Among 16 crystals that contain aluminium, we seek one with a minimum direct gap of 2.455 eV, allowing a deviation of 0.200 eV. Each candidate is calculated separately with HSE06@PBE, using GPAW 26.7.0. The crystal structures used here had already been relaxed with PBEsol before these calculations were run.

The following table lists the candidates together with their mean atomic masses, which were available beforehand.

| candidate | structure | mean atomic mass (u) |
|---|---|---|
| AlGa3Sb4 | P3m1 | 90.4 |
| AlPO4 | P3_221 | 20.3 |
| AlInBN3 | Cm | 32.4 |
| TaNbAl2S8 | C2 | 48.7 |
| Al2GaAs3 | I-4m2 | 58.1 |
| Al2GaSbP2 | I-4m2 | 51.2 |
| KAlSiO4 | P6_3 | 22.6 |
| Al2In4As3P3 | Pmm2 | 69.2 |
| Al2Ga5InN8 | I-4m2 | 39.3 |
| InAlN2 | P-6m2 | 42.5 |
| AlSbN2 | Pmc2_1 | 44.2 |
| Al7InN8 | Pm | 26.0 |
| AlGaIn2O6 | P-6m2 | 42.2 |
| Al3GaSb4 | P-4m2 | 79.7 |
| CaHfAl2O6 | R32 | 36.9 |
| Al4As3P | P-43m | 45.5 |

For crystals that contain aluminium, earlier results show that the mean atomic mass and the minimum direct gap mostly move in opposite directions, with a higher mean atomic mass usually meaning a smaller minimum direct gap. This pattern guided which candidates were tried.

The first candidate is AlSbN2, which gives 1.856 eV. The result is too low. A crystal with a lower mean atomic mass is chosen next, namely Al2Ga5InN8, with 39.3 u, and the calculation gives 2.967 eV. The last two results, joined by a straight line, point to a mean atomic mass of about 41.6 u. Since AlGaIn2O6 comes nearest among those left, with 42.2 u, it is calculated next and gives 3.809 eV. With AlGaIn2O6, the result moved the wrong way despite the rule of thumb, so other factors besides the mean atomic mass play a part. The search is continued. Since the value lies above the target, the search moves to a higher mean atomic mass and takes InAlN2 (42.5 u), which yields 2.399 eV. This crystal is therefore the one the search was looking for, found after four runs.